The question is at which biaxial strain in the (001) plane the mean nearest-neighbour distance of TiO2 (I4_1/amd) reaches 1.977 Å, within 0.002 Å. I approached it with PBE calculations in SIESTA 5.4.2. The available settings are limited to -1, 0, +1 and +2 %, so the answer has to be taken from among these.

At 0 %, the calculation gives 1.949 Å.

Because stretching a crystal usually moves its atoms apart, and the current value is too low, the appropriate next step is +2 %. The run there gives 1.977 Å.

This meets the target within the tolerance. The search is complete after two runs.